## Which of the films with (10-11) faces has the wanted minimum direct gap

The aim is to find, among 11 films with (10-11) faces, one with a minimum direct gap of 1.426 eV, within 0.100 eV. Candidates are calculated one at a time with r2SCAN in the unnamed plane-wave code. Each candidate's mean nearest-neighbour distance, known from earlier calculations, is given in the following table.

```
candidate	crystal structure	film	mean nearest-neighbour distance (Å)
SrMg2As2(10-11)	P-3m1	10.1 Å	2.739
CaSnO3(10-11)	R-3	9.1 Å	2.059
Sc6TeO12(10-11)	R-3	11.8 Å	1.958
MgZn2N2(10-11)	P-3m1	5.1 Å	2.067
Zr2Ge4SO11(10-11)	–	12 Å, S at the surface	1.891
ZrGe2O6(10-11)	P-31m	12.4 Å	1.868
Ag6TeO6(10-11)	R-3	10.0 Å	2.057
KSbO3(10-11)	R-3	13.6 Å	2.092
CaMg2Sb2(10-11)	P-3m1	7.1 Å	2.815
MgGeO3(10-11)	R-3	4.1 Å	1.891
Hf2CN4(10-11)	P-3m1	11.3 Å	1.710
```

For films with (10-11) faces, earlier results indicate that the minimum direct gap is mostly smaller where the mean nearest-neighbour distance is larger, which informs the choice of candidate.

First, Hf2CN4(10-11) is calculated, giving 3.208 eV. Since the result is too high, KSbO3(10-11) is chosen for its larger mean nearest-neighbour distance (2.092 Å). It gives 3.222 eV. KSbO3(10-11) moved the result away from the target. Mean nearest-neighbour distance is evidently not the only factor, and the search continues. SrMg2As2(10-11) follows, as its mean nearest-neighbour distance of 2.739 Å is larger and the last result was too high. The result is 2.043 eV. CaMg2Sb2(10-11) follows, as its mean nearest-neighbour distance of 2.815 Å is larger and the last result was too high. The result is 1.471 eV. This is within the tolerance of the target, so this crystal is the one sought.